At which biaxial strain in the (001) plane does the in-plane stress of Bi5SbTe5Se4 (Cm) reach 0.57 GPa, to within 0.10 GPa? We answer this with SevenNet-l3i5+D3(BJ) calculations in SevenNet. We can run the calculations at -2.4, -1.2, +1.2 and +2.4 %, and at no other settings.

Our first run is at +2.4 %. It yields 1.12 GPa. Our value is too high. It is known that more stretching needs more tensile stress. Following that, we try -1.2 % and obtain -0.64 GPa. A linear estimate from the last two runs puts the target near +1.3 %. We run at +1.2 %, the closest setting available, and get 0.58 GPa. That is close enough to the target of 0.57 GPa, and the search stops.